# Which of the crystals of the WC type meets the density target

Target: a density of 11.673 g/cm³, within 0.400 g/cm³, among 9 crystals of the WC type. Calculations run one candidate at a time, with revPBE in GPAW 26.7.0.

Known mean atomic mass of each candidate:

| candidate | mean atomic mass (u) |
|---|---|
| HfS | 105 |
| NbP | 62 |
| TaN | 97 |
| AlCo | 43 |
| AlRu | 64 |
| RuRe | 144 |
| VAl | 39 |
| YTe | 108 |
| AlPt | 111 |

Earlier results for crystals of the WC type show that those with a higher mean atomic mass mostly have a higher density. This guides the choice.

1. The search begins with HfS, whose density is 9.972 g/cm³.
2. Since the value is too low, AlPt is tried next for its higher mean atomic mass of 111 u. It gives 11.891 g/cm³.

Close enough to 11.673 g/cm³, so this crystal is the one looked for.